**Finding the biaxial strain in the (001) plane that gives HfPtSi (half-Heusler) a chosen volume per atom**

Calculations with AM05+SOC in VASP are used to find out at which biaxial strain in the (001) plane the volume per atom of HfPtSi (half-Heusler) equals 18.03 Å³, within 0.03 Å³. Only the following settings are available for runs: -1.2, 0, +1.2 and +2.4 %.

The run at +2.4 % comes first and gives 18.61 Å³. Because stretching a crystal usually gives it more volume, a result that is too high points toward 0 %. Running at 0 %, we obtain 18.21 Å³. A straight line through the last two runs reaches the target at about −1.1 %. The nearest available setting is −1.2 %, which gives 18.02 Å³. The value falls within the tolerance, so no further runs are needed. In all, the search took three runs.